I looked for the biaxial strain in the (001) plane at which Si3Ge5 (P-43m) has a mean nearest-neighbour distance of 2.482 Å, within 0.001 Å. The runs used GFN1-xTB in tblite 0.8.0. We can only run it at -1, -0.5, 0, +0.5 and +1 %.

At 0 %, the result was 2.473 Å. We are too low at this point. It is known that stretching a crystal usually moves its atoms apart. That points to +0.5 %, which gives 2.477 Å. Drawing a straight line through the last two points gives about +1.13 %. The closest I could run was +1 %, which gave 2.482 Å. This lies within the tolerance of the target. The search took three runs.